**Solution: tuning the uniaxial stress of ScAlN2 (P4/mmm) through the strain along [100] under uniaxial stress**

I want the strain along [100] under uniaxial stress at which ScAlN2 (P4/mmm) has a uniaxial stress of 3.98 GPa, to within 0.80 GPa. To find it, I run RPBE calculations in VASP 6.6.1. I can only carry out calculations at -2, -1, +1 and +2 % and at no other setting.

A first run at +2 % yields 7.37 GPa. With the value too high, I use the fact that more stretching needs more tensile stress and pick +1 % next. This gives 3.82 GPa.

I am now within the tolerance of the target and stop after two runs. If I interpolate between the runs, the value 3.98 GPa falls at about +1.05 %.